The task is to locate the biaxial strain in the (100) plane at which MgZnO2 (P-4m2) reaches a maximum zone-centre phonon frequency without LO shift of 505 cm⁻¹, with a tolerance of 2 cm⁻¹. Calculations were done with PBE in VASP 6.6.1. Only the following settings can be checked: -1.2, 0, +1.2 and +2.4 %.

First, at 0 %: 517 cm⁻¹. Too high. With only one point the direction is unclear, so +2.4 % was tried next, giving 499 cm⁻¹. The next setting comes from a straight line through the last two runs, which hits the target at roughly +1.6 %. Nearest available is +1.2 %, with 506 cm⁻¹. The result meets the target (505 cm⁻¹) within tolerance. Search complete.